**Finding the pressure that gives LaAsO4 (I4_1/amd) its target maximum zone-centre phonon frequency without LO shift**

This part of the work searches over pressure for LaAsO4 (I4_1/amd) until its maximum zone-centre phonon frequency without LO shift matches 921.8 cm⁻¹ to within 4.0 cm⁻¹, using LDA calculations in VASP. For now, the set of settings we can run is limited to 0, 4, 8, 12 and 16 GPa.

Starting from 0 GPa, we get 848.3 cm⁻¹.

A value that is too low from the very end of the range narrows things down to one side. Our next run therefore used 4 GPa, and it returned 875.7 cm⁻¹.

The linear estimate from the two most recent runs is about 10.7 GPa, so we went to the nearest available setting, 12 GPa. That gives 920.8 cm⁻¹.

With that inside the tolerance, we can stop. The search used three runs altogether.